The goal is to find, among 10 crystals of space group Immm that contain oxygen, a crystal with a Young's modulus of 232.0 GPa. A deviation of 10.0 GPa is accepted. The Young's modulus of each candidate is computed separately with MACE-MPA-0+D3(BJ) in MACE.

The table below gives the mean nearest-neighbour distance of each candidate, taken from earlier calculations.

```
candidate  mean nearest-neighbour distance (Å)
Si3SnO8                                 1.8073
SrCd2O3                                 2.2980
Ba3SrO8                                 1.8778
SrZn2O3                                 2.1218
HfSi2SnO8                               1.8412
SrCa2O3                                 2.3314
BaSr4O5                                 2.5614
SiSn3O8                                 1.9079
Si2GeSnO8                               1.8326
LuTaO4                                  2.0044
```

For crystals of space group Immm that contain oxygen, earlier results link the mean nearest-neighbour distance and the Young's modulus. Where the mean nearest-neighbour distance is larger, the Young's modulus is mostly lower. This guides the selection.

The calculation for SrCd2O3 comes first. It yields 104.5 GPa. Too low, so we move to a smaller mean nearest-neighbour distance. The candidate is SiSn3O8, at 1.9079 Å. The calculation yields 232.9 GPa. This crystal meets the requirement. The search ends after two runs.